At what share of Li replaced by Na does the bulk modulus of LiH (rock salt) reach 37.13 GPa, within 0.60 GPa? We answer this with PBEsol calculations in Quantum ESPRESSO. Runs are limited to 0, 25, 75 and 100 %, and no intermediate settings are available.

A first calculation is made at 75 % and gives 26.12 GPa. Because this is below the target and one run cannot show the trend, a second run at 25 % is needed. It yields 32.58 GPa. The direction was correct, but the step was not large enough, so a run at 0 % follows. It yields 37.04 GPa. This lies within the tolerance, and the search is complete after three runs in total.